Screening of crystals that contain silicon for c-axis phonon-limited hole mobility at 300 K

Which of 10 crystals that contain silicon has a c-axis phonon-limited hole mobility at 300 K of 769.4 cm²/(V s), within 60.0 cm²/(V s)? To answer this, the c-axis phonon-limited hole mobility at 300 K is calculated for one candidate at a time with r2SCAN in VASP. Mobilities combine HSE06 bands (VASP) with GGA electron–phonon couplings (Quantum ESPRESSO). Earlier calculations give the band gap of each candidate, as listed below.

```
candidate,band gap (eV)
GaSiCN (P3m1),3.32
Si7Ge (P-4m2),0.73
SiTe2 (I-42d),1.36
InSiCN (P3m1),1.93
Si2BP (I-42d),0.56
Si7Sn (P-4m2),0.46
SiGe5 (P3m1),0.64
AlSiP (P3m1),1.28
BeSiN2 (I-42d),4.21
BSi2As (I-42d),0.27
```

Among crystals that contain silicon, a larger band gap has mostly gone with a lower c-axis phonon-limited hole mobility at 300 K in earlier results. The choice of candidate follows this.

First in line is SiGe5. Its calculated c-axis phonon-limited hole mobility at 300 K is 1430.6 cm²/(V s). This is too high, so a crystal with a larger band gap comes next: InSiCN, whose band gap is 1.93 eV. It gives 45.7 cm²/(V s). According to a linear estimate from the last two results, the target corresponds to a band gap of about 1.26 eV. The nearest remaining candidate is AlSiP, at 1.28 eV, which yields 23.0 cm²/(V s). The result for AlSiP moved away from the target, against the rule of thumb, so the band gap is not all that determines the outcome. The search continues. Because the last result is too low, Si7Ge is chosen next for its smaller band gap, 0.73 eV. It yields 754.5 cm²/(V s). The search concludes with Si7Ge, whose value of 754.5 cm²/(V s) meets the target.